I searched for the share of Bi replaced by As at which the transverse speed of sound of BaMg2Bi2 (P-3m1) is 2.787 km/s, give or take 0.050 km/s, using PET-OMAD-S in UPET. Runs are possible at 0, 25, 50, 75 and 100 % and at no setting in between.

The run at 0 % came first, with 1.819 km/s. Because the starting run was at the edge of the settings and fell short, the candidates narrowed to one side. Running 25 % gave 1.958 km/s. The step was in the right direction but too short, so the next run was at 50 %, giving 2.253 km/s. The last two runs, joined by a straight line, point to roughly 95 %. I used 100 %, the closest available, and it gave 2.780 km/s. Since that falls inside the tolerance, no further runs were needed. In total it took four runs.